Among 15 crystals of space group Cmcm that contain nitrogen, a crystal with a mean nearest-neighbour distance of 2.1070 Å, within 0.0200 Å, was sought. Candidates were calculated one after another using PET-OMat-S in UPET 0.3.1.

Each candidate is listed below with its mean atomic mass, which was known before the search.

\begin{tabular}{lr}
\hline
candidate & mean atomic mass (u) \\
\hline
Sc2AlN3 & 26.49 \\
TiNb2N3 & 45.95 \\
Al2GaN3 & 27.62 \\
Fe3GeN & 50.83 \\
Nb3GeN & 73.07 \\
Ti3CN2 & 30.60 \\
ScZrHf2N & 101.43 \\
Zr2HfN3 & 67.16 \\
ZrTi2N3 & 38.16 \\
Zr3ZnN & 70.61 \\
Zr3BiN & 99.33 \\
Ta3N5 & 76.61 \\
Ta3GeN & 125.90 \\
Zr3AlN & 62.93 \\
Hf3AlN & 115.29 \\
\hline
\end{tabular}

The choice was guided by earlier results for crystals of space group Cmcm that contain nitrogen: in most of them, a higher mean atomic mass came with a larger mean nearest-neighbour distance. Starting with ZrTi2N3, the result was 2.1365 Å. The result was above the target, so the next candidate had a lower mean atomic mass. This was Ti3CN2 (30.60 u), which gave 2.1240 Å. This crystal met the tolerance, and the search ended with it. In total, two runs were made.